## Locating a target density for TaVN2 (P-6) by scanning the biaxial strain in the (0001) plane

For TaVN2 (P-6), the biaxial strain in the (0001) plane giving a density of 10.712 g/cm³ within 0.030 g/cm³ is sought through PET-OMAD-S calculations in UPET 0.3.1. Within this study, simulations are restricted to -2, -1, 0, +1 and +2 %.

Starting from 0 %, the result is 10.444 g/cm³. At this stage the result is too low. It is known that stretching a crystal usually lowers its density. The search therefore moves to −1 %, which yields 10.607 g/cm³. A straight line through the last two runs reaches the target near −1.6 %. The nearest available setting, −2 %, gives 10.773 g/cm³. Between the adjacent settings −2 % and −1 %, the results enclose the target of 10.712 g/cm³. Neither lies within the tolerance, however. The best available setting is −2 %, giving 10.773 g/cm³. A linear estimate puts the target at roughly −1.6 %.